The task: find the share of Hf replaced by Zr at which Hf3AlN (Cmcm) has a transverse speed of sound of 3.807 km/s, within 0.050 km/s. We calculate with PBEsol in the unnamed plane-wave code. We treat the settings as a discrete list: 0, 33.3, 66.7, 83.3 and 100 %. A run at any value outside this list is not possible.

We start with 100 % and obtain 3.903 km/s. Our first choice is the setting at one end of the range, and the result is too high. Only one side is left to search. We continue with 66.7 %, which gives 3.470 km/s. The results at 66.7 % and 100 % enclose the target. A run at 83.3 %, between them, gives 3.666 km/s. The search ends without a match. Between the neighbouring settings 83.3 % and 100 % the result crosses 3.807 km/s, yet both miss the tolerance. 100 % gives the nearest value, 3.903 km/s, and the crossing lies at about 93 % by linear interpolation.